# Locating the share of Ti replaced by Hf at which Ti4AlRu5 (P4/mmm) attains a target lattice parameter a

We determine the share of Ti replaced by Hf at which the lattice parameter a of Ti4AlRu5 (P4/mmm) reaches 3.0428 Å within 0.0020 Å, using HSE12s calculations in the unnamed code. Calculations are available only at the following settings: 0, 5, 12.5 and 25 %.

The first run, at 5 %, gives 3.0459 Å. Since the value is too high and its dependence on the setting is unknown, a second point at 12.5 % is calculated: 3.0567 Å. The result moved further from the target, so the setting is reversed to 0 %, yielding 3.0375 Å. The target of 3.0428 Å falls between the results of the adjacent settings 0 % and 5 %, and neither result lies within the tolerance, so no setting qualifies. The best available is 5 %, giving 3.0459 Å. Interpolating linearly gives an estimate of about 3.2 %.